This entry follows a search among 8 crystals that contain lanthanum for a volume per atom of 19.66 Å³, to within 0.80 Å³. Each candidate was calculated in turn with PBEsol in VASP 6.6.1.

The candidates are listed below together with their mean atomic mass, which was already available.

| candidate | mean atomic mass (u) |
|---|---|
| La2YCd3 (P-3m1) | 117.33 |
| La2ScAlO6 (P2_1/c) | 44.58 |
| La2S2O (P2_1/c) | 71.59 |
| La3GeI5 (P-1) | 124.87 |
| LaYSe3 (Pnma) | 92.95 |
| LaAlTe3 (I-4m2) | 109.74 |
| LaGdSi4 (I-4m2) | 68.08 |
| La2HfPbO6 (P4/mmm) | 75.95 |

The choice is guided by earlier results for crystals that contain lanthanum. In these, crystals with a higher mean atomic mass mostly also have a larger volume per atom.

The search begins with La3GeI5, which gives 39.06 Å³. Above the target, so the search turns to a lower mean atomic mass. For La2S2O, with a mean atomic mass of 71.59 u, the result is 21.88 Å³. The last two results, joined by a straight line, suggest a mean atomic mass of about 64.71 u. The nearest candidate still available is LaGdSi4 at 68.08 u. It gives 19.98 Å³. That matches the target of 19.66 Å³, and the search ends with this crystal.